# A worked example: screening crystals of space group P4/mmm that contain nitrogen by density

Here we search among 11 crystals of space group P4/mmm that contain nitrogen for a density of 4.54 g/cm³. A result within 0.20 g/cm³ counts as a match. We calculate the candidates one after another with AM05 in VASP 6.6.1. Before we start, it helps to look at the known mean atomic mass of each candidate, listed below.

```
candidate  mean atomic mass (u)
ScHfN2                    62.87
ZrTaN2                    75.05
TiInCN                    47.18
TiTaN2                    64.21
HfWN2                     97.59
HfTiCN                    63.09
YScAl2N4                  30.48
CrInCN                    48.21
ZrTiN2                    41.78
LaYN2                     63.96
ZrHfCN                    73.93
```

Among crystals of space group P4/mmm that contain nitrogen, a higher mean atomic mass mostly goes together with a higher density, as earlier results show. This gives us a useful hint for choosing the next candidate.

1. The first candidate is ZrTiN2. Its density comes out as 6.50 g/cm³.
2. To bring the value down, a crystal with a lower mean atomic mass is needed. YScAl2N4, with a mean atomic mass of 30.48 u, gives 4.62 g/cm³.

This lies close enough to 4.54 g/cm³, so the search ends with this crystal after two runs.